The question is at which thickness of a film with (110) faces the minimum direct gap of ZnTe (zinc blende) reaches 1.543 eV, within 0.040 eV. I answered it with PBEsol calculations in the unnamed plane-wave code. Only 4.3, 8.6, 13 and 17.3 Å are available as settings for the runs.

At 8.6 Å, the first calculation gives 1.853 eV.

The value is above the target. With a single point the direction is unknown, so I tried 13 Å next, which gives 1.663 eV.

The last step helped but did not go far enough. At 17.3 Å, further in the same direction, the result is 1.560 eV.

The value is acceptably close to 1.543 eV, so no further runs are needed.